Using LDA in SIESTA 5.4.2, I search for the strain along [110] under uniaxial stress that gives SrSe (rock salt) a band gap of 2.08 eV, with a tolerance of 0.01 eV. The workflow only runs at a fixed set of settings, so I can choose among -2.4, -1.6, -0.8 and 0 % and no other values.

The run at 0 % comes first and gives 2.16 eV.

Because the first run, at the end of the range, gave a value that was too high, I could only move in one direction. I chose −1.6 % and obtained 2.08 eV.

The search is complete after two runs, as the result falls within the tolerance.